Using PET-OMat-S as run in UPET 0.3.1, calculations are performed for Al2Ga3InN6 (Cm) at several values of the biaxial strain in the (010) plane until its mean nearest-neighbour distance lies within 0.003 Å of 1.957 Å. The calculations are possible at the settings -3, -1.5, 0, +1.5 and +3 % and at no others.

As a starting point, a run at 0 % yields 1.942 Å. Stretching a crystal usually moves its atoms apart, as is known from physics. With the current value too low, this fixes the side on which the next setting lies, and +3 % was therefore run. Its result was 1.972 Å. The last two runs define a straight line that crosses the target at about +1.5 %. Of the available settings, +1.5 % is closest, and it yields 1.957 Å. This is close enough to the target to end the search, which took three runs in total.